Matching the transverse strain of W2MoO9 (P-3m1) to a target by changing the strain along [0001] under uniaxial stress

At which strain along [0001] under uniaxial stress does the transverse strain of W2MoO9 (P-3m1) reach -0.259 %, within 0.060 %? We answer this with PBEsol calculations in VASP 6.6.1. Runs are possible only at -1.6, -0.8, +0.8 and +1.6 %.

The search begins at -1.6 %, which gives 0.601 %.

So far the value is too high. We know that a crystal that is stretched in one direction usually shrinks across it. The search therefore moves to +0.8 % and obtains -0.295 %. The target is met within the tolerance, and the search is complete.